The question is which of 17 crystals that contain lithium has a minimum direct gap of 2.0 eV, within 0.2 eV. We calculate the minimum direct gap with LDA in GPAW, one candidate at a time. Just so it's clear, the relaxation of the structures was done earlier, with PBEsol.

We start with the mean atomic mass, which is known for all of them.

| candidate | structure | mean atomic mass (u) |
|---|---|---|
| LiRhO2 | R-3m | 35.5 |
| Li2S | antifluorite | 15.3 |
| Li2Te | antifluorite | 47.2 |
| LiMgF3 | cubic perovskite | 17.6 |
| Na3LiZn2S4 | Imm2 | 33.5 |
| KLiTaNbSe6 | R3 | 79.4 |
| LiGaO2 | R3m | 27.2 |
| LiAlO2 | Pna2_1 | 16.5 |
| Na3LiS4 | P-3m1 | 25.5 |
| RbLiTa2O6 | Fm-3m | 55.0 |
| Li3PO4 | Pmn2_1 | 14.5 |
| LiBO2 | P2_1/c | 12.4 |
| Li2SiO3 | Cmc2_1 | 15.0 |
| LiPN2 | I-42d | 16.5 |
| Li4BrCl3 | C2/m | 26.8 |
| LiSiBO4 | I-4 | 15.7 |
| NaLiNb2O6 | R3 | 31.2 |

We can lean on what is known for crystals that contain lithium. There, those with a higher mean atomic mass have mostly shown a smaller minimum direct gap, and this guides the choice.

We start with KLiTaNbSe6, and its minimum direct gap comes out at 0.5 eV.

Since that's too low, we look for a lower mean atomic mass. For RbLiTa2O6 the mean atomic mass is 55.0 u, and the result is 2.1 eV.

So this crystal is the match, and the search ends after two runs.